## Tuning the biaxial strain in the (001) plane to reach a chosen density in HfPtGe2 (Pmn2_1)

Which biaxial strain in the (001) plane brings the density of HfPtGe2 (Pmn2_1) to 12.023 g/cm³? We accept anything within 0.020 g/cm³. To find out, we run PBE in VASP. The catch is that runs exist for -2, -1, 0, +1 and +2 % and for nothing in between.

First try: 0 %. That gives 11.816 g/cm³.

The value came out too low. What we know is that stretching a crystal usually lowers its density. So −1 % is the sensible next step. It gives 11.919 g/cm³.

A linear estimate from the last two points puts the target near −2.0 %. We run at −2 %, the closest available setting. That gives 12.022 g/cm³.

This meets the target 12.023 g/cm³ within the tolerance. No more runs are needed.